Using VASP 6.6.1 with HSE06, a series of runs for CdO (P6_3/mmc) was made to locate the share of Cd replaced by Zn that gives a volume per atom of 12.2 Å³ to within 0.2 Å³. At 0, 16.7, 50, 83.3 and 100 %, and at no other setting, runs could be performed.

A value of 13.7 Å³ is obtained in the first run, at 50 %. With the result too high and no direction yet known, a second calculation at 83.3 % gives 12.2 Å³. That is close enough to 12.2 Å³, and the search concludes after two runs.